# Matching a target Fermi velocity within crystals of space group P4/nmm

Calculations with PBE in SIESTA 5.4.2 are used, one candidate at a time, to find which of 9 crystals of space group P4/nmm reaches a Fermi velocity of 4.774 ×10⁵ m/s, allowing 0.060 ×10⁵ m/s. The crystal structures used here had been relaxed beforehand with PBEsol.

For each candidate, the table gives the mean atomic mass, which is known in advance.

| candidate | mean atomic mass (u) |
|---|---|
| TiRu | 74.47 |
| TiAg | 77.87 |
| TiAl | 37.42 |
| ZrCu | 77.39 |
| ZrCd | 101.82 |
| ZrAg | 99.55 |
| CoAg | 83.40 |
| TiCo | 53.40 |
| TiCu | 55.71 |

Among crystals of space group P4/nmm, a higher mean atomic mass has generally gone together with a higher Fermi velocity in earlier results, which helps to decide which candidate to try.

The search opens with TiAl, for which the result is 3.317 ×10⁵ m/s.

The value is too low, which points to a higher mean atomic mass. The next choice, ZrCu at 77.39 u, yields 4.748 ×10⁵ m/s.

This result lies within the tolerance, and the crystal is the one sought.